## Search for the pressure that gives NaF (rock salt) the wanted lattice parameter a

Using VASP with PBEsol, a series of runs for NaF (rock salt) was made to locate the pressure that gives a lattice parameter a of 4.48 Å to within 0.01 Å. Only the settings 0, 1.5, 3, 4.5 and 6 GPa were accessible in the calculations.

At 0 GPa, the initial value is 4.63 Å. Given that pressure usually shortens the lattice parameters, and that the value so far is too high, the next setting is 1.5 GPa. It gives 4.58 Å. A straight line through the last two runs reaches the target at about 4.5 GPa. The nearest available setting is 4.5 GPa, which gives 4.51 Å. A linear estimate from the last two points puts the target near 5.8 GPa, so the next run is at 6 GPa, the closest available setting. It yields 4.48 Å. Since this is within the tolerance, no further runs are needed, and the search is complete after four runs.